**Adjusting share of Hf replaced by Zr to reach a chosen density in BaSrHf2O6 (P4/mmm)**

Goal: a density of 6.912 g/cm³ (tolerance 0.100 g/cm³) for BaSrHf2O6 (P4/mmm), by adjusting the share of Hf replaced by Zr. Method: PBEsol in VASP 6.6.1. I can only run calculations at the following settings: 0, 25, 50, 75 and 100 %.

At 75 %, the first result was 6.343 g/cm³. The value is below the target. To find the direction, I tried 50 %, which gave 6.895 g/cm³. The result lies within the tolerance of the target, so no further runs are needed.